**Locating a crystal of a given bulk modulus among crystals of three elements**

We ask which of 12 crystals of three elements has a bulk modulus of 51.17 GPa, within 7.00 GPa, and calculate the bulk modulus one candidate at a time with PBEsol in GPAW. Earlier calculations give the mean nearest-neighbour distance of each candidate, as the table lists.

```
candidate,mean nearest-neighbour distance (Å)
TiAl2Ag (P4/mmm),2.79
CsCdBr3 (cubic perovskite),2.97
CaMg2Bi2 (P-3m1),2.99
TaNbN2 (Pmm2),2.21
InSbTe2 (R-3m),3.11
Mn3InC (Pm-3m),2.09
Ca4Se3S (Pm-3m),2.91
MgHg2S3 (I-4m2),2.50
CaCd2Sb2 (P-3m1),2.92
Al2CuIr (P-6m2),2.58
TiSiC2 (P-4m2),1.94
Ga3SbAs2 (P3m1),2.49
```

Earlier work on crystals of three elements shows the bulk modulus mostly falling as the mean nearest-neighbour distance rises, so candidates with a larger mean nearest-neighbour distance are expected to have a lower bulk modulus.

1. Our first calculation, on InSbTe2, returns 41.46 GPa.
2. The value falls short, so we move to CaMg2Bi2, with a smaller mean nearest-neighbour distance of 2.99 Å. It returns 38.56 GPa.
3. CaMg2Bi2 breaks the rule of thumb, since its result moves away from the target. Other factors besides the mean nearest-neighbour distance matter, so the search continues. Since the value lies below the target, we choose a smaller mean nearest-neighbour distance and calculate CaCd2Sb2 (2.92 Å), which gives 45.97 GPa.

With this result the search finds its crystal and stops after three runs.